Calculations with PBE in the unnamed code are used to identify which of 12 crystals that contain tungsten reaches an elastic constant C11 of 488.05 GPa, within 20.00 GPa, by taking the candidates one at a time.

The volume per atom of every candidate is already known from earlier calculations, as the following table shows.

```
candidate           volume per atom (Å³)
K2WCl6 (Fm-3m)                    27.839
TaW2N3 (P-6m2)                    10.527
WO3 (ReO3 type)                   14.003
SrWO4 (I4_1/amd)                  17.427
Ti3Al2W3C4 (P-3m1)                12.390
CsYWMoO8 (P3m1)                   22.617
TaW3Si8 (I4/mmm)                  13.920
NbWMo2 (Heusler)                  16.343
Ru2W (P-3m1)                      14.902
WMoO6 (P4/mmm)                    13.955
WSn2 (P6_422)                     19.929
WSi2 (P6_422)                     13.615
```

Among crystals that contain tungsten, a larger volume per atom has mostly gone together with a lower elastic constant C11 in earlier results, and the search uses this to decide which candidate to try. Taking K2WCl6 first, we obtain 17.95 GPa. Being below the target, the result points toward a smaller volume per atom, so we calculate NbWMo2 (16.343 Å³) and find 444.32 GPa. A straight line through the last two results puts the target at a volume per atom of about 15.164 Å³. Of the candidates left, Ru2W comes nearest, at 14.902 Å³, and it gives 489.00 GPa. This is within the tolerance around the target of 488.05 GPa, so the crystal sought has been found.